Which of the films that contain selenium reaches a target electron affinity

The aim is to find, among 13 films that contain selenium, a crystal with an electron affinity of 4.142 eV within 0.090 eV. Candidates are calculated one after another with WC in SIESTA 5.4.2. These calculations start from structures that had already been relaxed with PBE.

The table lists the band gap of each candidate, taken from earlier calculations.

| candidate | crystal structure | film | band gap (eV) |
|---|---|---|---|
| MgCd2Te2Se(11-20) | P3m1 | 9.1 Å | 1.786 |
| K2Au2GeSe4(010) | Fddd | 14.0 Å | 1.405 |
| BaPbSeS(11-20) | R3m | 6.8 Å | 1.185 |
| InCuSeS(11-20) | P3m1 | 8.0 Å | 0.329 |
| PbSe(110) | rock salt | 13.2 Å | 0.931 |
| PdSeS(100) | Pca2_1 | 5.8 Å | 0.718 |
| Zn5Te3Se2(11-20) | R3m | 8.5 Å | 1.903 |
| AgSnTeSe(11-20) | R3m | 8.4 Å | 0.231 |
| Mg3HgSeS3(11-20) | P3m1 | 4.1 Å | 2.724 |
| Sn2Pb3SeS4(11-20) | R3m | 8.5 Å | 1.094 |
| Pb3SeS2(100) | Imm2 | 8.6 Å | 1.168 |
| Y2Si2SeO6(110) | – | 11 Å, Se at the surface | 3.887 |
| Cd3Hg2Te4Se(100) | I-4m2 | 9.3 Å | 1.064 |

Earlier results indicate that, for films that contain selenium, the electron affinity is mostly smaller where the band gap is larger. The choice of candidates follows this pattern.

First in line is Mg3HgSeS3(11-20), with a calculated value of 3.208 eV. The result lies below the target. The next candidate therefore has a smaller band gap: K2Au2GeSe4(010), at 1.405 eV, which gives 3.601 eV. To bring the value up, the search moves to a smaller band gap. With 0.718 eV, PdSeS(100) is chosen, and it gives 4.717 eV. Next comes Cd3Hg2Te4Se(100), whose band gap of 1.064 eV is closest to the linear estimate of 1.072 eV. Its result is 4.105 eV. That matches the target of 4.142 eV, so this is the crystal that was sought.